# Finding the biaxial strain in the (0001) plane that sets the minimum direct gap of Al2GaInSb4 (P3m1)

Which biaxial strain in the (0001) plane brings the minimum direct gap of Al2GaInSb4 (P3m1) to 0.486 eV? We accept results within 0.010 eV. Each run is done with GPAW 26.7.0 at the r2SCAN level. The geometries come from an earlier relaxation with PBEsol. Runs are only possible at -3, -2, -1 and 0 %.

At 0 %, the first calculation gives 0.330 eV. Run one sat at the edge of the available settings. The value it gave was too low. So the search can only move one way from here. Next up is -1 %, which gives 0.442 eV. Not far enough yet. Continuing in the same direction, we try -2 %. This gives 0.515 eV. -2 % and -1 % are neighbours among the available settings. Their results bracket the target of 0.486 eV. Neither result is close enough. The better of the two is -2 %, which gives 0.515 eV. On a straight line between them, the target would sit at about -1.6 %.